To pin down the pressure at which ZrN (rock salt) had a shortest interatomic distance of 2.223 Å, within 0.004 Å, a series of PBE runs was made in the unnamed plane-wave code. Only a fixed set of settings was available for the simulations: -2, -1, 0, 0.9, 2.1, 4.5, 9, 22.5 and 30 GPa.

The search began at 0 GPa, which gave 2.298 Å. The value so far was too high. Since pressure usually brings the atoms closer together, the next run used 0.9 GPa, which gave 2.295 Å. A linear estimate from the last two runs put the target near 22.50 GPa, so the run was made at 22.5 GPa, the closest setting available. It gave 2.240 Å. The last two runs, joined by a straight line, pointed to roughly 29.18 GPa. At 30 GPa, the closest setting on offer, the result was 2.224 Å. That settled it. The result lay within the tolerance, and four runs had been enough.